The target here is a density of 4.759 g/cm³ for ZrSiC2 (P3m1), accepted within 0.010 g/cm³. Runs at different values of the pressure are calculated with PBEsol in VASP 6.6.1 until one meets it. No run can be made at settings other than 0, 3, 6 and 9 GPa.

At 6 GPa, the first calculation gives 4.681 g/cm³. Because pressure raises the density, and the value so far is too low, the workflow moves to 9 GPa. This run gives 4.754 g/cm³. This result is within the tolerance, so the search ends here.